**Finding the biaxial strain in the (001) plane at which YTaO4 (P2_1) reaches a given mean nearest-neighbour distance**

Using PET-OMat-S+D3(BJ) in UPET 0.3.1, we search for the biaxial strain in the (001) plane at which the mean nearest-neighbour distance of YTaO4 (P2_1) lies within 0.0004 Å of 2.0537 Å. We are restricted to the settings -2, -1, 0, +1 and +2 %, and no other runs can be performed.

We begin at 0 % and obtain 2.0492 Å. So far the value is too low. Since stretching a crystal usually moves its atoms apart, the next setting should lie on the side that corrects this, and we therefore try +1 %, which gives 2.0525 Å. The last step went the right way but not far enough, so we continue further to +2 %. This gives 2.0536 Å. The result is within the tolerance of the target, so we stop here, having made three runs.